### Selection by mean nearest-neighbour distance within a set of crystals of space group C2/m

The aim was to find, among 10 crystals of space group C2/m, a crystal whose mean nearest-neighbour distance equals 2.38 Å to within 0.02 Å. Each candidate was calculated in turn using PBEsol in Quantum ESPRESSO. The mean atomic mass, which is already known for every candidate, is listed below.

```
candidate   mean atomic mass (u)
Zr2ZnAl2Ni                 60.08
MgVO2                      26.81
Ti3CN2                     30.60
Mg3CdF8                    28.11
LiAsSe2                    59.95
ScInN2                     46.95
V2Cd2O7                    39.88
ZrHfCN                     73.93
NiCu5                      62.74
Si5Pb                      57.94
```

Among crystals of space group C2/m, earlier results show that a higher mean atomic mass generally goes with a larger mean nearest-neighbour distance. This trend guided the choice of candidates.

We began with Ti3CN2, for which the mean nearest-neighbour distance was calculated to be 2.10 Å. Since the value was too low, ScInN2 was calculated next, its mean atomic mass of 46.95 u being higher. The result was 2.24 Å. Joining the last two results by a straight line gives a mean atomic mass of approximately 63.30 u for the target. The candidate nearest to this, NiCu5 (62.74 u), returned 2.49 Å. A straight line through the last two results places the target at a mean atomic mass of about 55.79 u. Of the remaining candidates, Si5Pb (57.94 u) comes closest, and it gave 2.39 Å. As the value lies within the tolerance, this is the crystal sought, found after four runs.